### Worked example: which of the point defects in crystals that contain nitrogen has the wanted maximum gap near the Fermi level

Problem: which of 12 point defects in crystals that contain nitrogen has a maximum gap near the Fermi level of 0.61 eV, within 0.10 eV? We calculate the maximum gap near the Fermi level one candidate at a time, with PBEsol in Quantum ESPRESSO.

Earlier calculations provide one number per candidate, the distance to the site's neighbours. The table shows them.

| candidate | crystal structure | defect | mean distance to neighbours (Å) |
|---|---|---|---|
| ScAlN2 | P-3m1 | Cd-doped, cell of 48 atoms | 2.2425 |
| Si2N2O | Cmc2_1 | S-doped, cell of 30 atoms | 2.2287 |
| AlGa2N3 | I-4m2 | Sn-doped, cell of 30 atoms | 2.0966 |
| Ge3N4 | I-43d | Al-doped, cell of 28 atoms | 1.8650 |
| SiGe5N8 | I-4 | 12.5% S | 2.2255 |
| Sc3GaN4 | Pmmm | 25% O | 2.2266 |
| Si5GeN8 | I-4 | 6.25% S | 2.1987 |
| NaNO3 | R-3c | 12.5% Ge | 1.6952 |
| AlIn2N3 | P-3m1 | 6.25% Sn | 2.2564 |
| Sc3AlN4 | R-3m | 25% S | 2.5435 |
| YAlIn2N4 | Pm | Pb-doped, cell of 32 atoms | 2.3104 |
| Al2GaN3 | P3m1 | As-doped, cell of 24 atoms | 2.2278 |

Earlier results give us a guide for point defects in crystals that contain nitrogen. In them, the distance to the site's neighbours and the maximum gap near the Fermi level mostly move in opposite directions. So a larger distance to the site's neighbours points to a smaller maximum gap near the Fermi level.

A first calculation for Al-doped Ge3N4 yields a maximum gap near the Fermi level of 1.86 eV. We are above the target. We therefore move to a larger distance to the site's neighbours. The candidate Si5GeN8 with 6.25% S has 2.1987 Å and gives 1.57 eV. That value is too high. A larger distance to the site's neighbours should help, so we try Pb-doped YAlIn2N4 (2.3104 Å). The result is 0.66 eV. The value matches the target within the tolerance. This crystal is the one sought, found after three runs.